This search covers 8 crystals of space group Ibam and targets a volume per atom of 22.328 Å³ within 0.300 Å³. The volume per atom is calculated for each candidate in turn, with LDA in CP2K 2026.2.

We list the known mean atomic mass for each candidate here.

```
candidate  mean atomic mass (u)
Na2ZnSe2                  53.86
GeTe                     100.11
ZnSiO3                    28.29
Na2MgSe2                  45.65
Na2CaSe2                  48.80
SiSe2                     62.01
SiS2                      30.74
Na2CdSe2                  63.27
```

In earlier results for crystals of space group Ibam, candidates with a higher mean atomic mass were mostly those with a larger volume per atom. This informs which one we try next.

Starting with SiSe2, we obtain a volume per atom of 26.333 Å³. To bring the value down, the search moves to a lower mean atomic mass and takes Na2MgSe2 (45.65 u), which gives 24.486 Å³. The result is above the target. Next is SiS2, with a lower mean atomic mass of 30.74 u, giving 22.532 Å³. With this result the crystal meets the target of 22.328 Å³, and we stop after three runs.